## Which of the crystals that contain tantalum has the wanted formation energy

This search goes through 12 crystals that contain tantalum for a formation energy of -2.334 eV/atom, within 0.090 eV/atom. r2SCAN calculations in VASP treat one candidate at a time.

Known values of the mean nearest-neighbour distance, from earlier calculations:

```
candidate	structure	mean nearest-neighbour distance (Å)
TaVO4	I4_1md	1.97
LiTaTeO6	Imma	1.99
TaW14Mo	I-42m	2.60
Ta2W3	Fmmm	2.75
TaVWP3	Cm	2.43
Ta2NbVC4	Pmm2	2.18
Ta3NbC5	Cm	2.15
TaNb2Sb	Ama2	2.71
TaAlSn2O6	Fm-3m	2.09
TaNb5N6	Cm	2.21
Hf2TaNbWC5	Cm	2.23
TaNbAs4	P2/m	2.61
```

The choice is guided by earlier results for crystals that contain tantalum: where the mean nearest-neighbour distance is larger, the formation energy is mostly higher as well.

1. For Ta2W3, the first candidate, the formation energy comes out as -0.061 eV/atom.
2. That is too high, so the next candidate has a smaller mean nearest-neighbour distance: TaAlSn2O6, at 2.09 Å. It gives -2.305 eV/atom.

The result lies within the tolerance, so this is the crystal being sought.